## The strain along [001] under uniaxial stress at which Zr3Hf3N4 (Cm) reaches a given volume per atom

The runs below search for the strain along [001] under uniaxial stress that gives Zr3Hf3N4 (Cm) a volume per atom of 13.80 Å³, allowing 0.01 Å³ either way. They were done with PBEsol in VASP. The data set contains runs for -2, -1, 0, +1 and +2 %, and for no other settings.

Starting at 0 %, the calculation gives 13.87 Å³.

At this point the value is too high. The search continues on the side given by the fact that stretching a crystal usually gives it more volume, which leads to −1 % and a result of 13.80 Å³.

Since this falls within the tolerance, the search is complete.